Selection among films with (100) faces that contain tin by surface energy

This search looks for a crystal with a surface energy of 0.91 J/m², within 0.03 J/m², among 11 films with (100) faces that contain tin. Each candidate is calculated separately with MACE-MPA-0 as implemented in MACE. The mean nearest-neighbour distance of each candidate is known from earlier calculations and is listed below.

| candidate | crystal structure | film | mean nearest-neighbour distance (Å) |
|---|---|---|---|
| ZnSnO3(100) | C2/m | 19.0 Å | 1.9858 |
| SnPbTeSe(100) | P4/nmm | 6.6 Å | 2.8630 |
| NiCu2Sn(100) | Pmmn | 8.6 Å | 2.5934 |
| Ti2NiSn(100) | Ama2 | 4.6 Å | 2.4933 |
| SnSiO4(100) | P-42_1m | 6.8 Å | 1.7247 |
| CuAg2Sn(100) | Pmn2_1 | 9.2 Å | 2.8153 |
| CuAu5Sn6(100) | C2/m | 19.8 Å | 2.7861 |
| CuAuSn2(100) | Pnnm | 10.5 Å | 2.6881 |
| NiCuAgSn(100) | Pmn2_1 | 6.7 Å | 2.6675 |
| SnPb2Se3(100) | I4/mmm | 8.6 Å | 2.8614 |
| Sr2HfSnO6(100) | I4/m | 8.5 Å | 2.1301 |

Earlier results show that for films with (100) faces that contain tin the surface energy is mostly lower when the mean nearest-neighbour distance is larger. The choice of candidates follows this trend. For the first candidate, CuAuSn2(100), the surface energy comes out as 0.74 J/m². With the value too low, the next choice is Ti2NiSn(100), whose mean nearest-neighbour distance of 2.4933 Å is smaller. The calculation gives 1.25 J/m². A straight line through the last two results places the target at a mean nearest-neighbour distance of about 2.6232 Å. Of the remaining candidates, NiCu2Sn(100) comes closest, at 2.5934 Å, and gives 0.93 J/m². The value is within the tolerance of the target, so this is the crystal that was looked for, and three runs were needed.